Calculations with PET-OMat-S in UPET are used to find a biaxial strain in the (10-10) plane for FePd (R-3m). At that setting, the mean nearest-neighbour distance should equal 2.62 Å within 0.01 Å. Only the settings -3, -2, -1 and 0 % can be computed. Values between them are not available.

At 0 %, the starting point, the value is 2.67 Å. The current value is too high. We recall that stretching a crystal usually moves its atoms apart. This points to -2 % as the next setting, and the calculation gives 2.64 Å.

Drawing a straight line through the last two points, we expect the target near -3.3 %. The run at -3 %, the nearest setting, gives 2.62 Å. This lies within the tolerance of the target, so the search ends.